The task is to find the pressure at which Li2Mg2CO (R3m) has a density of 2.294 g/cm³, to within 0.008 g/cm³. The answer is sought through PBEsol calculations in VASP 6.6.1. Only the settings 0, 1.5, 3, 4.5 and 6 GPa may be used for the runs.

A first run at 0 GPa gives 2.217 g/cm³. It is known that pressure raises the density. With the current value too low, the appropriate next setting is therefore 1.5 GPa, giving 2.259 g/cm³. Drawing a straight line through the two latest results gives roughly 2.8 GPa. The run is made at 3 GPa, the nearest available, and returns 2.299 g/cm³. The result meets the target within the tolerance, and the search stops here, after three runs.